We looked for a crystal among 9 crystals of space group Pmm2 whose maximum zone-centre phonon frequency without LO shift is 288 cm⁻¹, within 20 cm⁻¹, calculating one candidate at a time using r2SCAN in the unnamed code. We already know the mean atomic mass for all candidates, as shown below.

| candidate | mean atomic mass (u) |
|---|---|
| SrTiSnPbO6 | 55.74 |
| Al5InAs6 | 58.27 |
| AlGaSbN | 58.12 |
| TaGaCd2As4 | 96.90 |
| CuIrW2 | 155.86 |
| Al2In2P3N | 48.82 |
| Al6Sb5P | 66.81 |
| PtIrWMo | 166.77 |
| In6Sb5P | 110.72 |

The choice is guided by earlier results for crystals of space group Pmm2. In these, crystals with a higher mean atomic mass mostly have a lower maximum zone-centre phonon frequency without LO shift.

Starting with AlGaSbN, the calculated maximum zone-centre phonon frequency without LO shift is 728 cm⁻¹. Since the value is too high, the next candidate should have a higher mean atomic mass. That is CuIrW2, at 155.86 u, and it yields 230 cm⁻¹. The value falls short, which points to a crystal with a lower mean atomic mass. Next is In6Sb5P (110.72 u), giving 295 cm⁻¹. This crystal meets the target of 288 cm⁻¹ and is the one we wanted. The search took three runs.